**Locating the share of S replaced by Se that gives WS2 (R3m) a chosen maximum zone-centre vibration frequency**

For WS2 (R3m), the question is which share of S replaced by Se gives a maximum zone-centre vibration frequency of 408.92 cm⁻¹, to within 4.00 cm⁻¹. It is answered with PET-OMat-S+D3(BJ) calculations in UPET 0.3.1. Runs can be performed only at 0, 25, 50, 75 and 100 %.

The search starts at 100 %, which gives 300.25 cm⁻¹. An extreme setting was tried first and gave too low a value. The remaining options all lie on one side, so 50 % comes next: 410.59 cm⁻¹. This is within the tolerance, so the search ends. An exact value of 408.92 cm⁻¹ would lie at roughly 50.8 %, interpolated between runs.